For GaAlAs2 (Cm), we search for the biaxial strain in the (100) plane that gives a strain normal to the plane of 0.457 %, within 0.080 %, using GFN1-xTB as implemented in tblite 0.8.0. We compute this quantity only at -1.6, -0.8, +0.8 and +1.6 %.

Starting at +0.8 %, we obtain a value of −0.407 %.

So far the value is too low. The known trend that a crystal that is stretched in a plane usually gets thinner across it points toward −0.8 %, and the run there produces 0.411 %. This result lies within the tolerance, and the search ends.